For WMoTe4 (P-6m2), I searched for the pressure that gives a band gap of 1.05 eV within 0.02 eV, using G0W0@PBE in VASP 6.6.1. Geometries come from an earlier relaxation with rev-vdW-DF2. There are no runs outside 0, 1.5, 3, 4.5 and 6 GPa, so intermediate settings cannot be checked.

First run, at 4.5 GPa: 0.77 eV. Below the target, and one run cannot tell which way to move. At 3 GPa: 0.84 eV.

The last two runs, joined by a straight line, reach the target at roughly -1.5 GPa. At 0 GPa, the nearest possible setting, the result is 1.05 eV. That is close enough to 1.05 eV to be within the tolerance, so no further runs are needed.